Among 12 crystals that contain gallium, we look for one with a minimum direct gap of 3.05 eV within 0.10 eV. PBE+D3 calculations in GPAW 26.7.0 handle one candidate after the other. We take the crystal structures from relaxations carried out with PBEsol.

We already know the mean atomic mass of every candidate, as the following table shows.

| candidate | structure | mean atomic mass (u) |
|---|---|---|
| Ga4AsP3 | Cm | 55.8 |
| Ga5SbAs4 | Cm | 77.0 |
| AlGaIn2O6 | Cm | 42.2 |
| GaInP2 | R3m | 61.6 |
| GaAlN2 | P3m1 | 31.2 |
| GaAs3N4 | P3m1 | 43.8 |
| GaAlN2 | Pmn2_1 | 31.2 |
| AlGa2P3 | I-4m2 | 43.2 |
| Al5GaSb6 | P31m | 77.9 |
| Al2Ga3Sb5 | Imm2 | 87.2 |
| Ga2In2AsP3 | Pm | 67.1 |
| GaInP2 | P3m1 | 61.6 |

In earlier results, crystals that contain gallium whose mean atomic mass is higher mostly show a minimum direct gap that is smaller. The choice of candidates relies on this.

The search begins with Ga2In2AsP3, which gives 0.65 eV. That is too low, so the next candidate has a lower mean atomic mass: GaAlN2 (Pmn2_1), at 31.2 u. It gives 3.03 eV. With this result inside the tolerance, the search is complete.